### Selecting a crystal from crystals with the fluorite structure that contain hydrogen by its maximum zone-centre phonon frequency without LO shift

Which of 8 crystals with the fluorite structure that contain hydrogen has a maximum zone-centre phonon frequency without LO shift of 1199 cm⁻¹, within 20 cm⁻¹? I calculate the maximum zone-centre phonon frequency without LO shift with PBEsol in VASP, one candidate at a time. The bulk modulus of each candidate is known from earlier calculations and is listed below.

```
candidate  bulk modulus (GPa)
LuH2                    98.33
BaH2                    30.78
CaH2                    46.46
NbH2                   193.00
LaH2                    67.03
VH2                    190.72
SrH2                    38.06
ScH2                   102.99
```

Among crystals with the fluorite structure that contain hydrogen, a higher bulk modulus has mostly gone with a higher maximum zone-centre phonon frequency without LO shift in earlier results, and this guides my choice. The search begins with LaH2. Its maximum zone-centre phonon frequency without LO shift is 964 cm⁻¹. Below the target. A crystal with a higher bulk modulus comes next, ScH2 with 102.99 GPa, giving 1210 cm⁻¹. This crystal meets the target, and I end the search.